For 15 crystals of space group Amm2, SevenNet-l3i5 calculations in SevenNet determine the longitudinal speed of sound one crystal at a time until one matches 6.1 km/s within 0.1 km/s.

From earlier calculations, the mean nearest-neighbour distance of every candidate is known:

| candidate | mean nearest-neighbour distance (Å) |
|---|---|
| MnCoB2 | 1.967 |
| MgZn2CdO4 | 2.016 |
| CsHf2AlS5O | 2.319 |
| SrCaHf2O6 | 2.156 |
| V3Mn3Sn2 | 2.482 |
| Y2V2AlSb | 2.770 |
| Ca2Ir2S5O | 2.333 |
| TiTaAl4 | 2.725 |
| Al4As3P | 2.431 |
| CaHf2SnO6 | 2.076 |
| Y2AlRe2Sb | 2.757 |
| MgZnCd2O4 | 2.065 |
| Sr2HfTiO6 | 2.091 |
| Mg5ZnAl2 | 2.967 |
| MgTiGeO5 | 1.896 |

Among crystals of space group Amm2, a larger mean nearest-neighbour distance mostly goes with a lower longitudinal speed of sound, according to earlier results. The search uses this to pick candidates. We start with V3Mn3Sn2, whose longitudinal speed of sound comes out as 5.0 km/s. That is too low, so the next candidate has a smaller mean nearest-neighbour distance: Sr2HfTiO6, at 2.091 Å. It gives 6.2 km/s. With this result inside the tolerance, the search is complete.